## Searching crystals of three elements for a wanted band gap

We search 12 crystals of three elements for a band gap of 0.96 eV, within 0.09 eV, calculating one candidate after another with SCAN as implemented in VASP 6.6.1. The crystal structures had been relaxed beforehand with PBE. The mean atomic mass is already known for each candidate and is listed below.

| candidate | structure | mean atomic mass (u) |
|---|---|---|
| Na2CuF4 | P2_1/c | 27 |
| MgZnO2 | Cm | 30 |
| TiCoSb | half-Heusler | 76 |
| LaMnPb2 | I4/mmm | 152 |
| MgZn2O3 | Cm | 34 |
| LuGa3O6 | R3 | 48 |
| YNbO4 | P-4m2 | 41 |
| ScCuS2 | Pmn2_1 | 43 |
| RhAgO2 | R-3m | 61 |
| SrMnSi2 | I4/mmm | 50 |
| TiNi4W | F-43m | 78 |
| KCoS2 | C2/c | 41 |

Earlier work on crystals of three elements suggests a helpful rule for them: where the mean atomic mass is higher, the band gap is mostly smaller. This guides the choice. First up is MgZn2O3, which gives 1.81 eV. With the result above the target, we try RhAgO2, whose mean atomic mass of 61 u is higher. Its result is 0.95 eV. That does it. The calculation for RhAgO2 gives 0.95 eV, which meets the target after two runs.